The task is to find which of 12 films that contain magnesium has an electron affinity of 3.92 eV, within 0.09 eV. We calculate the electron affinity one candidate at a time with r2SCAN+rVV10 in the unnamed plane-wave code.

Earlier calculations give the band gap of each candidate, as listed below.

| candidate | crystal structure | film | band gap (eV) |
|---|---|---|---|
| Mg2ZnHgO4(010) | Amm2 | 15.9 Å | 0.730 |
| MgZn3O4(11-20) | P3m1 | 8.2 Å | 2.076 |
| MgZnTe2(110) | I-42d | 15.5 Å | 2.557 |
| Mg2ZnO3(010) | Immm | 8.6 Å | 3.097 |
| MgZnO2(010) | Pmc2_1 | 22.4 Å | 2.089 |
| MgCdS2(11-20) | P3m1 | 8.1 Å | 2.976 |
| MgSiO3(110) | Cmcm | 10.3 Å | 4.118 |
| NaMgF3(001) | Pnma | 10.7 Å | 6.816 |
| MgZn2Te3(11-20) | P3m1 | 6.7 Å | 2.106 |
| BaMg2As2(11-20) | P-3m1 | 6.7 Å | 0.981 |
| MgO(110) | rock salt | 11.9 Å | 2.661 |
| Mg2AlAgS4(100) | I-42m | 5.7 Å | 1.996 |

The choice draws on earlier results for films that contain magnesium: where the band gap is larger, the electron affinity is mostly smaller. We start with MgZn2Te3(11-20), which gives 3.49 eV. Too low. The next choice is Mg2AlAgS4(100), with a smaller band gap of 1.996 eV, and it returns 4.35 eV. Above target. Next comes MgZnO2(010), with a larger band gap (2.089 eV), and the result is 3.08 eV. Below target. Next comes MgZn3O4(11-20), with a smaller band gap (2.076 eV), and the result is 3.86 eV. This crystal meets the target of 3.92 eV, so the search ends after four runs.